This entry determines the pressure at which Cu (fcc) attains a volume per atom of 10.766 Å³, within a tolerance of 0.030 Å³. The calculations use LDA and were run in CP2K. It should be understood that results can be obtained solely at 0, 2.5, 5, 7.5 and 10 GPa.

The first run, at 5 GPa, gives 10.815 Å³. At this stage the result is too high. It is known that pressure lowers the volume per atom, and the search therefore moves to 10 GPa, where the value is 10.567 Å³.

As 5 GPa and 10 GPa give results on opposite sides of the target, the next run is placed between them, at 7.5 GPa. Its result is 10.687 Å³. The target of 10.766 Å³ lies between the results for the neighbouring settings 5 GPa and 7.5 GPa, but neither result is within the tolerance. The closer of the two is 5 GPa, with 10.815 Å³. A straight line between the two results reaches the target at about 6.0 GPa.